Task: find which of 8 crystals that contain cobalt has a Young's modulus of 219 GPa within 5 GPa, calculating the Young's modulus with RPBE in SIESTA for one candidate at a time. From earlier calculations, the candidates have the following mean nearest-neighbour distances.

<table>
<tr><th>candidate</th><th>structure</th><th>mean nearest-neighbour distance (Å)</th></tr>
<tr><td>Al2Co</td><td>I4/mmm</td><td>2.522</td></tr>
<tr><td>FeCo</td><td>CsCl type</td><td>2.491</td></tr>
<tr><td>AlCo</td><td>CsCl type</td><td>2.488</td></tr>
<tr><td>Zr4Co4Sb3As</td><td>P-43m</td><td>2.626</td></tr>
<tr><td>CoAg</td><td>WC type</td><td>2.755</td></tr>
<tr><td>CoAu</td><td>P4/mmm</td><td>2.747</td></tr>
<tr><td>Hf2Co</td><td>antifluorite</td><td>2.695</td></tr>
<tr><td>Al4CoPt</td><td>I422</td><td>2.570</td></tr>
</table>

Among crystals that contain cobalt, a larger mean nearest-neighbour distance has mostly gone with a lower Young's modulus in earlier results, and the choice follows this. For Al4CoPt, tried first, the Young's modulus comes out at 99 GPa. Too low, hence FeCo, with mean nearest-neighbour distance 2.491 Å, which is smaller. It gives 221 GPa. This crystal is therefore the answer, found after two runs.